### How the thickness of a film with (11-20) faces sets the mean nearest-neighbour distance of Ni2AsP (P-6m2)

Using the unnamed code with PBEsol, we search for the thickness of a film with (11-20) faces at which the mean nearest-neighbour distance of Ni2AsP (P-6m2) equals 2.2473 Å to within 0.0020 Å. We are restricted here to a fixed set of settings, namely 3.5, 5.2, 7 and 8.7 Å.

The first run, at 8.7 Å, gives 2.2547 Å. Too high at the first, end-of-range setting. That leaves settings on one side only. The next, 7 Å, gives 2.2464 Å. This value is close enough to the target, so the search is finished.